The task is to find the pressure at which Na (bcc) has a density of 1.641 g/cm³, within 0.030 g/cm³. The runs use PET-OMAD-S in UPET 0.3.1. Runs can be made only at 0, 2, 4, 6 and 8 GPa. Settings in between cannot be run.

Start at 4 GPa. Result: 1.413 g/cm³.

Because pressure raises the density and the current value is too low, the next setting to try is 6 GPa. This yields 1.544 g/cm³.

A straight line through the last two runs reaches the target at about 7.5 GPa. The nearest available setting is 8 GPa. It gives 1.660 g/cm³.

That meets the tolerance, and the search stops after three runs.